The aim here is to find at which pressure the Fermi velocity of ZrMoCN (R3m) comes to 5.311 ×10⁵ m/s, within 0.020 ×10⁵ m/s. I answer this with rSCAN calculations in VASP 6.6.1. Before these calculations, I had relaxed all structures with r2SCAN. Calculations can be carried out only at the following settings: 0, 3, 6 and 12 GPa.

I began at 6 GPa and obtained 5.167 ×10⁵ m/s. The result is too low, but one point cannot show the direction of change, so I added a run at 0 GPa. This gave 5.005 ×10⁵ m/s. A linear estimate from the last two runs places the target near 11.3 GPa. I therefore ran at 12 GPa, the closest setting available, and obtained 5.319 ×10⁵ m/s. The result agrees with the target within the tolerance, and the search was complete after three runs.